### Adjustment of pressure toward a set lattice parameter c for Zn (hcp)

The lattice parameter c of Zn (hcp) was to be brought to 4.816 Å, within 0.020 Å, by choosing the pressure. Each run used PBE in GPAW. Runs were possible only at 0, 4, 8 and 12 GPa.

The first run, at 0 GPa, gave 5.102 Å. The value so far was too high. Since pressure usually shortens the lattice parameters, the next run used 8 GPa, which gave 4.814 Å. Target met at 8 GPa, with 4.814 Å, after two runs.